# Finding the biaxial strain in the (0001) plane that gives Ti3GeC2 (P6_3/mmc) a chosen mean nearest-neighbour distance

For Ti3GeC2 (P6_3/mmc), the question is which biaxial strain in the (0001) plane brings the mean nearest-neighbour distance to 2.2283 Å, within 0.0010 Å. Runs with MACE-MPA-0 in MACE 0.3.16 settle it. For this question the available settings are -1.5, -0.75, 0, +0.75 and +1.5 %, and the answer must be drawn from among them.

Starting at 0 %, we find 2.2183 Å. The value so far is too low. Since stretching a crystal usually moves its atoms apart, the next setting lies on the side that corrects this, and it is +0.75 %. It gives 2.2250 Å.

This is closer, but not yet close enough. Going further in the same direction, to +1.5 %, we obtain 2.2318 Å. Between the results for +0.75 % and +1.5 %, which are neighbours among the available settings, lies the target of 2.2283 Å. Neither result falls within the tolerance, so no setting satisfies the search. The nearer is +0.75 %, giving 2.2250 Å, and a straight line between the two results would reach the target at about +1.11 %.